This section searches for the thickness of a film with (11-20) faces that gives ZnHgO2 (P3m1) a band gap of 1.05 eV, within 0.04 eV, using PBE+D3 in SIESTA 5.4.2. We did not relax the structures with the same method: that step was done with PBEsol. Calculations are available only at the following settings: 5, 6.7, 8.3 and 10 Å.

At 10 Å, the first calculation gives 0.78 eV.

The first run used the setting at one end of the available range, and its result was too low. That leaves only the settings on one side, so the workflow moves on to 6.7 Å, which gives 1.33 eV.

Since the results at 6.7 Å and 10 Å bracket the target, we try 8.3 Å, which lies between them, and get 1.05 eV.

With 1.05 eV at 8.3 Å, the target is met, after three runs.